For B2AsN (P-4m2), the biaxial strain in the (110) plane is varied until the density is within 0.01 g/cm³ of 4.87 g/cm³. All runs use r2SCAN in VASP. Calculations are available only at -1, -0.5, 0, +0.5 and +1 %.

The search starts at 0 %, which gives 4.79 g/cm³. The current value is too low. Since stretching a crystal usually lowers its density, the next setting is -1 %, which gives 4.87 g/cm³. The result matches 4.87 g/cm³ within the tolerance. The search ends after two runs.